This brief looks for the strain along [0001] under uniaxial stress at which NbN (NiAs type) has a volume per atom of 10.479 Å³, to within 0.009 Å³. The calculations use PBEsol and are run with Quantum ESPRESSO. For reference, the available settings are 0, +1, +2 and +3 %, and no others.

The search starts at 0 %, with a result of 10.425 Å³.

It is known that stretching a crystal usually gives it more volume. With the current value too low, the next setting to try is +2 %, which yields 10.547 Å³.

A straight line through the last two runs reaches the target at about +0.9 %. The nearest available setting is +1 %, which gives 10.485 Å³.

That is close enough to the target of 10.479 Å³, and the search stops here.

For reference, the runs above are collected below in the order they were made.

| strain (%) | volume per atom (Å³) |
|---|---|
| 0 | 10.425 |
| 2 | 10.547 |
| 1 | 10.485 |